Which of 11 crystals with the Heusler structure has an elastic constant C11 of 134.5 GPa, within 9.0 GPa? The elastic constant C11 is calculated for one candidate at a time. The calculations use PBEsol in Quantum ESPRESSO 7.5.

For each candidate, the mean nearest-neighbour distance has already been calculated. The values are collected below.

| candidate | mean nearest-neighbour distance (Å) |
|---|---|
| Mg2AgSb | 3.0045 |
| ScPd2Sn | 2.8106 |
| HfGaAu2 | 2.8324 |
| ScNi2Sn | 2.6730 |
| TiInAg2 | 2.8325 |
| LiIn2Ir | 2.7873 |
| LiGa2Pt | 2.6340 |
| ScPt2Sn | 2.8253 |
| PtWGe2 | 2.6833 |
| VInFe2 | 2.5460 |
| NbWMo2 | 2.7397 |

The choice is guided by earlier results. In crystals with the Heusler structure, the mean nearest-neighbour distance and the elastic constant C11 mostly move in opposite directions. A larger mean nearest-neighbour distance points to a lower elastic constant C11.

1. NbWMo2 is calculated first. The result is 478.7 GPa.
2. That is too high. So the next crystal should have a larger mean nearest-neighbour distance. The choice is Mg2AgSb, with a mean nearest-neighbour distance of 3.0045 Å. It gives 91.6 GPa.
3. Too low. The next candidate needs a smaller mean nearest-neighbour distance. That is TiInAg2, at 2.8325 Å. Its result is 123.8 GPa.
4. A linear estimate from the last two results gives a mean nearest-neighbour distance of about 2.7753 Å. LiIn2Ir is nearest among those left. Its mean nearest-neighbour distance is 2.7873 Å, and it gives 143.2 GPa.

The value lies within the tolerance. The crystal we wanted has been found.